Finding the biaxial strain in the (001) plane that gives AlB2N3 (P-4m2) a chosen minimum direct gap

Let me now determine at which biaxial strain in the (001) plane the minimum direct gap of AlB2N3 (P-4m2) equals 3.12 eV to within 0.01 eV. I calculate it with PBEsol, running VASP 6.6.1. My calculations are limited to the following settings: 0, +0.5, +1 and +1.5 %.

The first run, at +0.5 %, gives 3.16 eV. The result lies above the target, and a second run is needed to find the direction. At 0 % it comes out at 3.20 eV. A straight line through the last two runs reaches the target at about +1.00 %. The nearest setting available is +1 %, which gives 3.12 eV. This is near enough to 3.12 eV, and the search is finished.